# Matching a target mean nearest-neighbour distance in Ta2VN3 (P-6) through the biaxial strain in the (0001) plane

The question is at which biaxial strain in the (0001) plane the mean nearest-neighbour distance of Ta2VN3 (P-6) reaches 2.038 Å, within 0.001 Å. I answered it with calculations using PET-OMat-S in UPET. Keep in mind that calculations could only be done for -2.25, -1.5, -0.75 and 0 %.

First try: 0 %, which gives 2.060 Å.

Given that stretching a crystal usually moves its atoms apart and that the result is too high, -1.5 % is next. That run returned 2.045 Å.

Linearly, the last two runs point to about -2.20 %. I used -2.25 %, the nearest setting, and got 2.038 Å.

That is within tolerance of the target, so the search stops here.

Below is each run mentioned above, listed in the order it was made.

| strain (%) | mean nearest-neighbour distance (Å) |
|---|---|
| 0 | 2.060 |
| -1.5 | 2.045 |
| -2.25 | 2.038 |